We search 13 crystals that contain gallium for an elastic constant C13 of 20.0 GPa. The tolerance is 2.0 GPa. Candidates are calculated one at a time with PET-OMAD-S in UPET.

Previous calculations already give one property for each candidate. That property is the formation energy. The table shows it.

\begin{tabular}{lr}
\hline
candidate & formation energy (eV/atom) \\
\hline
Ga6Sb2AsP3 (P3m1) & -0.24 \\
Li6GaCu (P-6m2) & -0.07 \\
Ga3SbAs2 (I-4m2) & -0.23 \\
Ga2In3Sb4As (R3m) & -0.10 \\
Sc2ZnGa (P4/mmm) & -0.55 \\
Ga6BiSb5 (P-4m2) & -0.09 \\
Ga5As2PN2 (R3m) & -0.17 \\
Ga4In3As7 (R3m) & -0.24 \\
ZnAlGaSe4 (I-4) & -0.70 \\
YSc2Ga2N5 (R3m) & -1.22 \\
Al4GaP5 (R3m) & -0.53 \\
GaInBi2 (P3m1) & 0.07 \\
Al4Ga3As2P5 (R3m) & -0.47 \\
\hline
\end{tabular}

We know something from earlier results. In crystals that contain gallium, the elastic constant C13 is mostly lower when the formation energy is higher. The search uses this. The search begins with Ga5As2PN2, which gives 53.9 GPa. The result is too high. GaInBi2 has a higher formation energy, namely 0.07 eV/atom. It comes out at 21.2 GPa. This crystal is the one sought. The search took two runs.